At which biaxial strain in the (001) plane does the volume per atom of AlFeRe2 (Pmmm) come to 13.353 Å³, within 0.008 Å³? This is found out here by a series of calculations with PBEsol, carried out in VASP 6.6.1. The choice of settings is limited, since a run can be set up only at -2.25, -1.5, -0.75 and 0 %.

A value of 13.264 Å³ is found in the first run, which is made at -0.75 %. The result obtained so far is too low. This can be corrected by using the fact that stretching a crystal usually gives it more volume. On that basis 0 % is chosen, giving 13.351 Å³. The required accuracy has been reached, and the search is finished with two runs.